## Which pressure gives HfAlPd2 (Heusler) the mean nearest-neighbour distance I wanted

At what pressure does HfAlPd2 (Heusler) reach a mean nearest-neighbour distance of 2.7451 Å, within 0.0040 Å? I worked it out with PBEsol calculations in CP2K. Runs are only possible at 0, 4, 8 and 16 GPa, so I'll stick to those.

I started at 8 GPa and got 2.7181 Å. The result so far is too low, and pressure usually brings the atoms closer together. That points to 4 GPa, and the run there gave 2.7365 Å. The change was in the right direction, just too small, so the next run was at 0 GPa, which gives 2.7567 Å. Between the neighbouring settings 0 GPa and 4 GPa, the result crosses 2.7451 Å, yet both miss the tolerance. The best I have is 4 GPa, at 2.7365 Å. If you draw a straight line between the two, it reaches 2.7451 Å at about 2.3 GPa.